### Search of crystals that contain lutetium for a set value of minimum direct gap

This section records a search among 11 crystals that contain lutetium for one with a minimum direct gap of 4.6 eV, with a tolerance of 0.1 eV. Candidates are calculated one after another with PBEsol using GPAW. Before these calculations, the crystal structures were relaxed with PBE. The mean atomic mass of each candidate is already known and is listed below.

| candidate | mean atomic mass (u) |
|---|---|
| LaLuO3 (P-3m1) | 72 |
| LuYSc2O6 (Pm) | 45 |
| LaLu2YO6 (R32) | 67 |
| Lu2ScAlO6 (R3) | 52 |
| LuAl2BiO6 (R3) | 53 |
| LuNbO4 (Cmmm) | 55 |
| LuCrO3 (R-3c) | 55 |
| LuYO3 (R32) | 62 |
| SrLu2SnO6 (R32) | 65 |
| LuScSi2O7 (C2) | 35 |
| LuAl3O6 (R3) | 35 |

The choice is guided by earlier results for crystals that contain lutetium: within that group, those with a higher mean atomic mass mostly show a smaller minimum direct gap.

The first calculation, for LuCrO3, yields 1.6 eV.

That falls short, so the next candidate is LuScSi2O7, with a lower mean atomic mass of 35 u. The calculation gives 4.6 eV.

The crystal sought has therefore been found, after two runs.